## A search among crystals of space group R3m for a chosen minimum direct gap

Among 14 crystals of space group R3m, a crystal with a minimum direct gap of 1.0 eV, within 0.1 eV, was sought. Candidates were calculated one after another with MS2 in GPAW. Before these calculations, the structures had been relaxed using PBEsol. Each candidate's mean atomic mass was available in advance and is shown in the table below.

<table>
<tr><th>candidate</th><th>mean atomic mass (u)</th></tr>
<tr><td>GeSnTeS</td><td>87.8</td></tr>
<tr><td>YScN2</td><td>40.5</td></tr>
<tr><td>GaBP2</td><td>35.6</td></tr>
<tr><td>HfFe2MoSb2</td><td>104.9</td></tr>
<tr><td>Ga2AsP</td><td>61.3</td></tr>
<tr><td>AlBSbAs</td><td>58.6</td></tr>
<tr><td>AlInAs2</td><td>72.9</td></tr>
<tr><td>Al2AsP</td><td>40.0</td></tr>
<tr><td>GaAlAs2</td><td>61.6</td></tr>
<tr><td>GaInSbP</td><td>84.3</td></tr>
<tr><td>InAuAsCl</td><td>105.5</td></tr>
<tr><td>In2AsP</td><td>83.9</td></tr>
<tr><td>Cd2SeS</td><td>84.0</td></tr>
<tr><td>NaAgBrCl</td><td>61.6</td></tr>
</table>

In selecting candidates, I relied on the trend found earlier for crystals of space group R3m: those with a higher mean atomic mass mostly showed a smaller minimum direct gap.

1. First, Al2AsP was calculated, with a result of 2.6 eV.
2. As the result lay above the target, In2AsP was taken next for its higher mean atomic mass of 83.9 u, and it gave 0.4 eV.
3. A straight line through the last two results placed the target at a mean atomic mass of about 71.9 u. Of the remaining candidates, AlInAs2 came nearest, with 72.9 u, and gave 1.0 eV.

The search therefore ended with this crystal, which came within the tolerance of the target.